## Finding the strain along [110] under uniaxial stress that gives Ge3N4 (I-43d) the wanted band gap

Let's find which strain along [110] under uniaxial stress brings the band gap of Ge3N4 (I-43d) to 3.363 eV, within 0.007 eV. The calculations use HSE06@PBE in GPAW. We took the structures as relaxed with PBEsol and then ran the calculations on them. We can only run the calculation at a fixed set of settings, namely -2.4, -1.2, 0, +1.2 and +2.4 %.

We start at 0 % and get 3.317 eV.
The result is too low. To find out which direction helps, we make a second run at -1.2 %, which comes out at 3.343 eV.
A straight line through the last two results hits the target at roughly -2.1 %. The nearest setting to that is -2.4 %, which gives 3.361 eV.
This is close enough to the target of 3.363 eV, and we can stop.

For reference, here is every run in the order it was made.

| strain (%) | band gap (eV) |
|---|---|
| 0 | 3.317 |
| -1.2 | 3.343 |
| -2.4 | 3.361 |